For GaAlP2 (P3m1), we look for the pressure that brings the minimum direct gap to 2.93 eV, allowing a tolerance of 0.03 eV. Each run is a calculation with G0W0@PBE in ABINIT 10.8.3. The structures used here were not relaxed with the same method. They had been relaxed earlier with LDA. It is worth stating the constraint explicitly: the only settings available for runs are 0, 5, 10 and 20 GPa.

At 20 GPa, the starting point, the result is 3.19 eV. With the first run at one end of the range and its value too high, there is only one direction left to search. 5 GPa comes next and yields 2.76 eV. A linear estimate from the last two runs puts the target at roughly 10.9 GPa. The nearest setting is 10 GPa, which gives 2.93 eV. This result is within the tolerance, so the search is finished.